**Finding the strain along [111] under uniaxial stress that gives Ge (diamond) a chosen mean nearest-neighbour distance**

Here the strain along [111] under uniaxial stress serves as the setting to be tuned. The goal is a mean nearest-neighbour distance of 2.4456 Å for Ge (diamond), within 0.0020 Å, as calculated with rSCAN in VASP. The available runs cover the settings -2.4, -1.2, 0, +1.2 and +2.4 %. No other setting can be run.

Starting at 0 %, the calculation returns 2.4630 Å. The value obtained so far was too high. It is known that stretching a crystal usually moves its atoms apart. The next run therefore used −1.2 %, on the side this points to. It gave 2.4449 Å. With this result, the target of 2.4456 Å is met within the tolerance. The search is complete. Interpolation between the calculated points gives about −1.15 % for exactly 2.4456 Å.